This section seeks the strain along [111] under uniaxial stress that brings the volume per atom of VGe3 (Pm-3n) to 15.52 Å³ within 0.01 Å³, using a series of MACE-MPA-0 calculations in MACE 0.3.16. The set of settings at which calculations were possible is limited to 0, +0.8, +1.6 and +2.4 %.

The first calculation, at +1.6 %, gives 15.56 Å³. The value obtained so far is too high. Since stretching a crystal usually gives it more volume, the next run uses +0.8 %, which gives 15.52 Å³. This lies within the tolerance around the target of 15.52 Å³, and the search ends after two runs.